**Screening crystals of space group Pnma for a specified minimum direct gap**

We look among 12 crystals of space group Pnma for one whose minimum direct gap equals 0.824 eV to within 0.200 eV. Each candidate in turn receives an r2SCAN+rVV10 calculation in the unnamed plane-wave code.

Earlier calculations give the volume per atom of each candidate, as the following table lists.

```
candidate  volume per atom (Å³)
CS2                      25.468
Sc2Se3                   20.976
GeTe                     26.959
Te2C                     33.970
GeS                      21.173
As2Se3                   24.844
Sr3SiO                   25.341
SnSeO4                   15.178
AsPO4                    12.393
Sb2Se3                   27.786
SnTeO4                   16.808
NaMgF3                   10.975
```

The choice of the next candidate follows a trend seen in earlier results for crystals of space group Pnma: a larger volume per atom mostly comes with a smaller minimum direct gap. We begin with Sr3SiO, which gives 0.504 eV. Too low a value calls for a smaller volume per atom. With 24.844 Å³, As2Se3 fits, and its calculation yields 0.958 eV. Here the result agrees with the target of 0.824 eV, which identifies this crystal as the one sought.